The question is at which strain along [1-100] under uniaxial stress the density of NbN (NiAs type) reaches 8.484 g/cm³, within 0.006 g/cm³. Calculations with LDA in VASP 6.6.1 answer it. No settings other than -1.5, -0.75, 0, +0.75 and +1.5 % were accessible to the calculations.

At 0 %, the first run yields 8.455 g/cm³. It is known that stretching a crystal usually lowers its density. As the current value is too low, the next run uses -1.5 % and gives 8.516 g/cm³.

By a linear estimate from the last two runs, the target lies at about -0.71 %. The nearest setting, -0.75 %, yields 8.486 g/cm³. With this value inside the tolerance, no further runs are needed.